**Finding a target change in volume per atom among point defects in crystals that contain cadmium**

This entry searches 15 point defects in crystals that contain cadmium for a change in volume per atom of 0.86 %, within 0.10 %. Each candidate is calculated in turn with r2SCAN in the unnamed plane-wave code. Earlier calculations provide these values of the distance to the site's neighbours:

| candidate | crystal structure | defect | mean distance to neighbours (Å) |
|---|---|---|---|
| Cd2Hg2Te3Se | R3m | In-doped, cell of 32 atoms | 2.840 |
| CdHgTeS | P-4m2 | Cl-doped, cell of 32 atoms | 2.976 |
| ZnCdHgS3 | Cm | As-doped, cell of 36 atoms | 2.560 |
| CdS | zinc blende | Sc-doped, cell of 32 atoms | 2.467 |
| CdCuAgSiSe4 | I-4 | Bi-doped, cell of 32 atoms | 2.854 |
| GaCdSbSe | R3m | Te-doped, cell of 52 atoms | 2.791 |
| BeCd3Se2S2 | Cmm2 | Cu-doped, cell of 32 atoms | 2.363 |
| In4CdP4S | R3m | Al-doped, cell of 40 atoms | 2.410 |
| CdSiP2 | I-42d | Pb-doped, cell of 40 atoms | 2.799 |
| CdAg2SnSeS3 | Cm | Zn-doped, cell of 32 atoms | 2.394 |
| MgZn2Cd2S5 | R3m | Se-doped, cell of 40 atoms | 2.495 |
| CdHg3Te4 | Pmm2 | Ga-doped, cell of 32 atoms | 2.694 |
| ZnCd4Te4Se | I-4m2 | Ga-doped, cell of 50 atoms | 2.740 |
| GaCd2AgTe4 | I-42m | Sn-doped, cell of 32 atoms | 2.910 |
| CdCuAgSnSe4 | I-4 | S-doped, cell of 40 atoms | 2.460 |

Earlier results for point defects in crystals that contain cadmium show that a larger distance to the site's neighbours mostly goes with a larger change in volume per atom. This guides the choice of candidates.

The first candidate is Te-doped GaCdSbSe. Its change in volume per atom comes out at 0.71 %. The value falls short. Moving to a larger distance to the site's neighbours, the next candidate is In-doped Cd2Hg2Te3Se (2.840 Å). It gives 0.85 %. This crystal is the one sought. The search ends.